## Finding the biaxial strain in the (001) plane that gives Na2ScBiSb (P4/nmm) a wanted density of states near the Fermi level

We determine the biaxial strain in the (001) plane for which the density of states near the Fermi level of Na2ScBiSb (P4/nmm) equals 0.807 states/eV per atom within 0.005 states/eV per atom, and we do so by running PBE calculations in CP2K 2026.2. The crystal structures come from an earlier relaxation with PBEsol. We can only run the calculations at 0, +0.8, +1.6 and +2.4 %.

We start at +2.4 % and obtain 0.862 states/eV per atom.

I start at one end of the range, and the result is too high. This leaves settings on one side only. With +0.8 %, the value becomes 0.804 states/eV per atom. This meets the target of 0.807 states/eV per atom within the tolerance, and the search finishes after two runs.